One at a time, candidates from 10 point defects in crystals that contain nitrogen are calculated with rev-vdW-DF2 in CP2K, until one shows a change in volume per atom of 5.9 % within 0.2 %. Earlier calculations give the distance to the site's neighbours of each candidate, as listed below.

| candidate | crystal structure | defect | mean distance to neighbours (Å) |
|---|---|---|---|
| NbWCN | P3m1 | 11.1% Ta | 2.2288 |
| Ta2NbN3 | P-6 | 25% Bi | 2.4278 |
| TaVN2 | P-6 | 11.1% Sb | 2.3426 |
| HfTi3N2 | Amm2 | 8.33% Sn | 2.4119 |
| HfN | rock salt | 12.5% Cd | 2.3546 |
| HfTi2N3 | Immm | 16.7% P | 2.4207 |
| Al2Ga4PN5 | P3m1 | 5% O | 2.0325 |
| Al2PN | R3m | Si-doped, cell of 28 atoms | 2.3864 |
| Sc2GaN3 | P-3m1 | Zr-doped, cell of 24 atoms | 2.2336 |
| In3P2N | P3m1 | S-doped, cell of 24 atoms | 2.6997 |

In earlier results for point defects in crystals that contain nitrogen, distance to the site's neighbours and change in volume per atom have mostly risen together, a larger distance to the site's neighbours going with a larger change in volume per atom. This helps decide which candidate to try.

The search starts with NbWCN with 11.1% Ta, whose change in volume per atom comes out as -0.1 %. Since the value is too low, the search turns to a larger distance to the site's neighbours, choosing Ta2NbN3 with 25% Bi (2.4278 Å). It gives 5.9 %. This is the crystal the search was looking for, found after two runs.